Among 10 crystals that contain tellurium, I look for a Debye temperature of 156.18 K within 5.00 K. Each candidate is calculated in turn with PET-OMat-S in UPET 0.3.1. I start from the volume per atom values of the candidates, known from earlier calculations and collected in the following table.

```
candidate           volume per atom (Å³)
Cr2Te3 (R-3)                      25.339
Fe3Te4 (C2/m)                     19.948
FeTeS (Pmn2_1)                    17.389
CdTe (wurtzite)                   36.371
Cd4TeS3 (Pm-3m)                   23.075
Mg2AlCuTe4 (I-42m)                31.147
ZrPdTe4 (P-3m1)                   28.549
Mg5HgTe4Se2 (P3m1)                32.510
MnCuAgSiTe4 (I-4)                 29.252
CdTe (P3_121)                     32.315
```

In earlier results for crystals that contain tellurium, candidates with a larger volume per atom mostly showed a lower Debye temperature. I choose the next candidate accordingly. I start with Cd4TeS3, whose Debye temperature comes out as 256.71 K. The value lies above the target, so I select Mg2AlCuTe4, with a larger volume per atom of 31.147 Å³. I find 209.46 K. The result exceeds the target. I therefore choose CdTe (wurtzite), whose volume per atom is larger at 36.371 Å³, and obtain 153.92 K. I therefore take this crystal as the one I was looking for, since its result meets the target within the tolerance. In total I made three runs.